The biaxial strain in the (001) plane giving MgSnO2 (Imma) a volume per atom of 17.047 Å³ (within 0.020 Å³) is sought. Each run uses rev-vdW-DF2 in VASP. Runs are available only at 0, +1, +2 and +3 %.

First run at 0 % gives 16.939 Å³. Value so far is too low. Since stretching a crystal usually gives it more volume, the next setting is +1 %, which gives 17.046 Å³. At +1 %: 17.046 Å³. Meets 17.047 Å³. Search closed after two runs.